# Finding a chosen transverse speed of sound among crystals that contain tantalum

The target is a transverse speed of sound of 2.906 km/s, within 0.070 km/s. There are 13 crystals that contain tantalum to choose from. Candidates are calculated one by one, using PET-OMAD-S in UPET 0.3.1.

The table lists the mean atomic mass of each candidate. These values are already known.

```
candidate  structure  mean atomic mass (u)
TaNbVN3         P3m1                    61
TiTaNbC3        I4mm                    60
TaRh          P4/mmm                   142
TaAl2         P6/mmm                    78
ZrTaNbSi6         P2                    59
Ta2NbN3         Imm2                    83
Hf5TaCN5        P3m1                    96
TaSi3C4           Cm                    39
TaMoC2          Imm2                    75
TaNb3N4         Pmm2                    64
TaVMoC2          R3m                    70
Ta2MoN3        P-6m2                    83
TiTaNbAl9         Cm                    47
```

The choice is guided by earlier results. In crystals that contain tantalum, the mean atomic mass and the transverse speed of sound mostly move in opposite directions. A higher mean atomic mass points to a lower transverse speed of sound.

The search begins with Ta2NbN3. The transverse speed of sound is 3.914 km/s.

This lies above the target. A higher mean atomic mass should help. Hf5TaCN5 is taken next, with a mean atomic mass of 96 u. The result is 3.266 km/s.

The result is above the target. A crystal with a higher mean atomic mass is needed. TaRh has a mean atomic mass of 142 u, and it gives 2.299 km/s.

The search ends here without a match. The results so far and the guiding rule place the wanted mean atomic mass between 96 u and 142 u. No untried candidate falls in that range. The closest result came from Hf5TaCN5, with 3.266 km/s.